We want the biaxial strain in the (001) plane at which SiO2 (rutile) has a band gap of 5.362 eV. A deviation of up to 0.040 eV is acceptable. The calculations use LDA in Quantum ESPRESSO. Before these calculations, all structures had been relaxed with PBE. The calculations are limited to the settings -3.6, -2.4, -1.2 and 0 %.

At 0 %, the calculation gives 5.047 eV. A first result below the target at the outermost setting leaves only one direction open. The search therefore turns to -1.2 % and finds 5.241 eV. A straight line through the last two runs reaches the target at about -1.9 %. The nearest available setting is -2.4 %. It gives 5.449 eV. We cannot hit 5.362 eV with any available setting. The two neighbours -2.4 % and -1.2 % bracket it, but both fall outside the tolerance. The closer one is -2.4 %, which gives 5.449 eV. By linear interpolation, the target corresponds to about -1.9 %.